PBE calculations in VASP 6.6.1 are used to find the biaxial strain in the (001) plane at which Y3BePS4 (P-43m) has a minimum direct gap of 1.419 eV, to within 0.020 eV. Only the settings -4.5, -3, -1.5 and 0 % are open for runs.

Starting at 0 %, the result is 1.730 eV. First run at an extreme setting: the value is too high. All remaining settings lie on one side of it. Next is −3 %, with a result of 1.528 eV. The last two points put the target near −4.6 % on a straight line. Run at −4.5 %, the nearest available, gives 1.415 eV. This is within the tolerance, so the search ends.